**Biaxial strain in the (100) plane as a handle on the density of NbAlRu2 (P4/mmm)**

The question here is which biaxial strain in the (100) plane brings the density of NbAlRu2 (P4/mmm) to 9.413 g/cm³, with a tolerance of 0.008 g/cm³. The runs were done with PBEsol in GPAW. We can run the calculations at -1.5, -1, -0.5 and 0 %, and at no other settings.

Our first run is at 0 %. It yields 9.298 g/cm³.

Because stretching a crystal usually lowers its density, a value that is too low calls for -1 % next. This run gives 9.410 g/cm³.

This meets the target of 9.413 g/cm³ within the tolerance, so no further runs are needed. In total the search took two runs.